# The minimum direct gap of KLaHfTiO6 (Pmm2) as a function of biaxial strain in the (100) plane

For KLaHfTiO6 (Pmm2), we search for the biaxial strain in the (100) plane that gives a minimum direct gap of 2.420 eV within 0.020 eV. The runs use PBE in SIESTA. Structural relaxation was done separately, with PBEsol. Calculations are available only at -1.2, 0, +1.2 and +2.4 %.

Run one uses +2.4 % and gives 2.830 eV.

The search began at an end of the available settings. That result exceeds the target. The next candidate is +1.2 %, on the only side left. It yields 2.680 eV.

A straight line through the last two runs reaches the target at about -0.9 %. The nearest available setting is -1.2 %. It gives 2.420 eV.

This is within the tolerance of the target, so the search stops.